**Search over biaxial strain in the (001) plane for a chosen band gap of Ta3Al3N8 (Pm)**

I search for the biaxial strain in the (001) plane that gives Ta3Al3N8 (Pm) a band gap of 2.02 eV (tolerance 0.01 eV), calculating with PBEsol in VASP. I can only run the calculations at -1.5, -0.75, 0, +0.75 and +1.5 %.

Starting point: 0 %, giving 1.97 eV. The value is below the target, but one point is not enough to know which way to go. At +0.75 % I get 2.02 eV. That is within the tolerance, so I stop here after two runs.